### Finding the biaxial strain in the (111) plane that gives NaF (rock salt) the wanted band gap

I want to know at which biaxial strain in the (111) plane the band gap of NaF (rock salt) comes to 6.039 eV, within 0.009 eV. To find out, I run PBEsol calculations in VASP. The settings at which I am able to carry out runs are -0.75, 0, +0.75 and +1.5 %.

My first run is at 0 %. The result is 6.178 eV. The value is too high. With only one run I cannot tell in which direction to move, so I try +0.75 % next and obtain 6.105 eV. From the last two runs, a straight line suggests about +1.43 %. I take +1.5 %, the nearest available setting, which gives 6.034 eV. That meets the tolerance, and the search is complete.

The following table gives all of these runs in the order in which I made them.

\begin{tabular}{lr}
\hline
strain (\%) & band gap (eV) \\
\hline
0 & 6.178 \\
0.75 & 6.105 \\
1.5 & 6.034 \\
\hline
\end{tabular}